Search among crystals that contain gold for a prescribed product of resistivity and mean free path

From a set of 15 crystals that contain gold, a crystal with a product of resistivity and mean free path of 10.783 ×10⁻¹⁶ Ω m², within 0.400 ×10⁻¹⁶ Ω m², is to be found by successive PBE calculations with VASP 6.6.1. For each candidate, the volume per atom obtained in earlier calculations is summarised in the table below.

| candidate | volume per atom (Å³) |
|---|---|
| LiAu3 (Cu3Au type) | 16.685 |
| Zn2CuAu (Heusler) | 14.745 |
| AuW3 (Fm-3m) | 16.586 |
| CoAu (P4/mmm) | 14.587 |
| YAu2P2 (I4/mmm) | 18.906 |
| ScAu2 (I4/mmm) | 18.707 |
| LaAl3Au (I4mm) | 21.050 |
| MnAu2 (I4/mmm) | 16.887 |
| LiAu (NiAs type) | 18.988 |
| Y2CuAu (Heusler) | 22.358 |
| AuMo (CsCl type) | 16.882 |
| LaAu2Si2 (I4/mmm) | 19.811 |
| CrAu4 (I4/m) | 17.382 |
| MnAu4 (I4/m) | 17.283 |
| TiAu (Pmma) | 17.095 |

For crystals that contain gold, it is known from earlier results that the product of resistivity and mean free path is mostly larger where the volume per atom is larger. This relation is applied when candidates are chosen.

For Zn2CuAu, chosen as the starting candidate, the product of resistivity and mean free path is found to be 8.207 ×10⁻¹⁶ Ω m². Since this result is too low, a crystal with a larger volume per atom is selected next: AuW3, with 16.586 Å³, which gives 7.600 ×10⁻¹⁶ Ω m². For AuW3, the deviation from the target increases rather than decreases, which shows that the volume per atom is not all that matters. The search proceeds. As the result is too low, ScAu2 is calculated next, its volume per atom of 18.707 Å³ being larger. It yields 16.223 ×10⁻¹⁶ Ω m². A straight line through the last two results places the target at a volume per atom of about 17.369 Å³. Of the remaining candidates, CrAu4 (17.382 Å³) lies closest and gives 10.967 ×10⁻¹⁶ Ω m². With this value, the target of 10.783 ×10⁻¹⁶ Ω m² is reached, and this crystal was taken as the answer after four runs.